Among 8 crystals that contain fluorine, one with an effective electron mass of 1.92 mₑ within 0.05 mₑ is sought. SCAN calculations in GPAW 26.7.0 treat one candidate at a time. The geometries were relaxed with r2SCAN prior to these calculations.

The following values of minimum direct gap come from earlier calculations on the candidates.

\begin{tabular}{lr}
\hline
candidate & minimum direct gap (eV) \\
\hline
Na3InF6 & 5.64 \\
NaTl2RhF6 & 2.43 \\
Cs2SnF6 & 6.65 \\
K2NaRhF6 & 2.71 \\
Na3AlF6 & 6.95 \\
Rb2NaRhF6 & 2.66 \\
Na3ScF6 & 6.52 \\
Na3GaF6 & 6.40 \\
\hline
\end{tabular}

Earlier results for crystals that contain fluorine show that those with a larger minimum direct gap mostly have a smaller effective electron mass. This trend guides the choice of candidates, and it applies only to crystals that contain fluorine.

Na3AlF6 comes first and gives 0.58 mₑ. The result falls short of the target. Next is Rb2NaRhF6, whose minimum direct gap is smaller at 2.66 eV, and it gives 1.99 mₑ. A linear estimate through the last two points gives a minimum direct gap of about 2.87 eV, so K2NaRhF6, at 2.71 eV, is next. It yields 1.95 mₑ. With this result the crystal meets the target of 1.92 mₑ, after three runs in all.